The target is an electron affinity of 4.0 eV, within 0.1 eV, and the candidates are 10 films with (10-10) faces that contain arsenic. Calculations with HSE06@PBE in GPAW are run for one candidate after another. The calculations start from structures that were relaxed earlier with PBE.

For each candidate, the band gap is already known from previous calculations and is listed below.

| candidate | crystal structure | film | band gap (eV) |
|---|---|---|---|
| CaLiAs(10-10) | P-62m | 18.6 Å | 1.455 |
| Al3Ga3Sb3As2P(10-10) | P31m | 6.3 Å | 0.945 |
| AlGa2In3As3P3(10-10) | P31m | 18.5 Å | 1.277 |
| In2AsP(10-10) | – | 8 Å, P at the surface | 1.480 |
| Al5GaAs6(10-10) | P31m | 12.1 Å | 1.969 |
| GaAs(10-10) | wurtzite | 14.1 Å | 1.243 |
| In2AsN(10-10) | – | 8 Å, N at the surface | 0.578 |
| Ga5InAs3P3(10-10) | P31m | 18.1 Å | 1.588 |
| InAs(10-10) | – | 8 Å, As at the surface | 1.278 |
| In2SbAs(10-10) | – | 8 Å, Sb at the surface | 0.737 |

The choice of candidates is guided by earlier results for films with (10-10) faces that contain arsenic: there, a larger band gap mostly comes with a smaller electron affinity.

For the first candidate, Al3Ga3Sb3As2P(10-10), the calculation gives 4.4 eV. Since the value is too high, a candidate with a larger band gap is chosen next. This is GaAs(10-10), whose band gap is 1.243 eV, and its result is 4.0 eV. That meets the target of 4.0 eV within the tolerance, and the search stops after two runs.